The target is a minimum direct gap of 8.074 eV, within 0.300 eV, among 17 crystals that contain fluorine. Each candidate is calculated in turn with PBE+D3(BJ), using Quantum ESPRESSO 7.5. Below, the volume per atom of each candidate is given as found in earlier calculations.

| candidate | structure | volume per atom (Å³) |
|---|---|---|
| Ca3CdF8 | Pm-3m | 13.607 |
| SrF2 | fluorite | 16.333 |
| SnF4 | P2/c | 14.868 |
| CdF2 | fluorite | 13.509 |
| Rb2MgF4 | I4/mmm | 16.515 |
| BiPF10 | P-1 | 15.116 |
| HgIF | P-4m2 | 26.725 |
| Au4PF | P-43m | 22.484 |
| CaPbF4 | P4/nmm | 15.916 |
| BaSnF4 | P4/nmm | 17.594 |
| MgB2F8 | P-3m1 | 12.182 |
| LiF | rock salt | 7.960 |
| Ca2NF | P-3m1 | 15.407 |
| Na4SrS2F2 | P4/mmm | 25.462 |
| Na4SrTe2F2 | P4/mmm | 29.718 |
| KNaZn2F6 | Fm-3m | 13.367 |
| Br2Cl3F3 | Cm | 23.624 |

Among crystals that contain fluorine, a larger volume per atom has mostly gone with a smaller minimum direct gap in earlier results, and the search uses this to choose.

Starting with Na4SrS2F2 gives 1.813 eV.

With the result too low, MgB2F8 is chosen for its smaller volume per atom of 12.182 Å³. It returns 8.265 eV.

With this result, the crystal sought has been found, and the search stops after two runs.